### Selection of a crystal by bulk modulus from crystals of three elements

Which of 13 crystals of three elements has a bulk modulus of 100 GPa, within 6 GPa? We calculated the bulk modulus with MACE-MPA-0+D3(BJ) in MACE 0.3.16, one candidate at a time. As a starting point, the table below lists the volume per atom of each candidate as obtained in earlier calculations.

```
candidate          volume per atom (Å³)
Ba3Pb2O7 (I4/mmm)                17.231
AlInO2 (I4mm)                    15.218
MgZnO2 (Pmn2_1)                  11.976
LiHO (R3m)                        7.819
Zr5SeS9 (P3m1)                   22.352
B6PN5 (P-6m2)                     9.761
LaIO (P4/nmm)                    25.346
Bi2TeSe (P3m1)                   31.670
GaIn4As5 (R3m)                   27.621
Si3GeS8 (I-42m)                  20.810
Y2Sc3N5 (C2/m)                   12.609
Sn2SeS3 (P3m1)                   23.329
YAlO3 (P6_3/mmc)                 11.854
```

For crystals of three elements, earlier results indicate that the bulk modulus is mostly lower where the volume per atom is larger. The search made use of this relation.

For YAlO3, the first candidate, the calculation yields 177 GPa. With the value above the target, the search moved to Zr5SeS9, a crystal with a larger volume per atom (22.352 Å³), which gives 45 GPa. Fitting a straight line to the last two points, the target corresponds to a volume per atom near 17.978 Å³. Ba3Pb2O7, at 17.231 Å³, is the nearest candidate left and yields 89 GPa. Linear estimation from the two most recent results points to a volume per atom of about 15.951 Å³. Among the remaining crystals, AlInO2, with 15.218 Å³, is closest and gave 104 GPa. This agrees with the target of 100 GPa within the tolerance, so this crystal is the one sought, identified after four runs.